Finding the biaxial strain in the (001) plane that gives VW (Cmmm) the density we want

We now use GPAW 26.7.0 and revPBE to find out at what biaxial strain in the (001) plane the density of VW (Cmmm) comes to 13.22 g/cm³, allowing a tolerance of 0.03 g/cm³. Each calculation has to use one of the settings listed here: -2, -1, 0, +1 and +2 %.

Starting at +1 %, we obtain 12.84 g/cm³. So far the value is too low. Since stretching a crystal usually lowers its density, the next setting to try is 0 %, which gives 12.97 g/cm³. Using a linear estimate based on the last two runs, the target should lie at about -1.9 %. We try -2 %, the nearest available setting, which gives 13.21 g/cm³. That falls within the tolerance, and the search is complete.